YScV2O8 (I-4): biaxial strain in the (001) plane required for a target maximum zone-centre phonon frequency without LO shift

At what biaxial strain in the (001) plane does the maximum zone-centre phonon frequency without LO shift of YScV2O8 (I-4) come to 832.44 cm⁻¹, within 1.00 cm⁻¹? This is settled by calculations with PBEsol in the unnamed code. Runs could be performed at -1.5, -0.75, 0, +0.75 and +1.5 % and at no other settings.

Starting at 0 %, the result is 825.88 cm⁻¹. Since the value is too low and one run leaves the direction open, the next run is at -0.75 %, giving 832.71 cm⁻¹. This lies within the tolerance, and the search ends after two runs.